### Searching crystals of space group R3m for a target maximum zone-centre phonon frequency without LO shift

GFN1-xTB calculations in tblite, one candidate at a time, are used to find which of 12 crystals of space group R3m has a maximum zone-centre phonon frequency without LO shift of 342.4 cm⁻¹ to within 10.0 cm⁻¹.

Earlier calculations give the volume per atom of each candidate:

| candidate | volume per atom (Å³) |
|---|---|
| Ga3In2P5 | 23.7 |
| AlGa4As4N | 21.3 |
| Si3Sn | 24.1 |
| Ge5Sn4C | 25.3 |
| In4SbP3 | 28.2 |
| Si5Sn3 | 25.8 |
| Al4As3P | 21.6 |
| AlIn6As2P5 | 25.9 |
| In5SbAs3P | 28.9 |
| In7SbAs5P | 28.7 |
| Al3In2P5 | 23.4 |
| TiSi3C4 | 11.3 |

Earlier results for crystals of space group R3m show that those with a larger volume per atom mostly have a lower maximum zone-centre phonon frequency without LO shift. This guides the choice of the next candidate.

The search starts at Si5Sn3, which gives a maximum zone-centre phonon frequency without LO shift of 492.4 cm⁻¹. To bring the value down, In7SbAs5P is chosen for its larger volume per atom (28.7 Å³). Result: 333.5 cm⁻¹. The result is close enough to 342.4 cm⁻¹, and the search ends with this crystal.